Calculations with PBE, performed in VASP, are used to determine the strain along [010] under uniaxial stress at which the mean nearest-neighbour distance of Co5Ru (P2/m) equals 2.4793 Å to within 0.0006 Å. Within this study, a crystal can be evaluated at -1, -0.5, 0, +0.5 and +1 % only.

The initial setting is 0 %. This gives 2.4891 Å. So far the value is too high. It is known that stretching a crystal usually moves its atoms apart. The search therefore moves to -0.5 %, and the result is 2.4843 Å. A straight line through the last two results reaches the target at about -1.02 %. The nearest available setting, -1 %, gives 2.4796 Å. The result lies within the tolerance, so the search is concluded.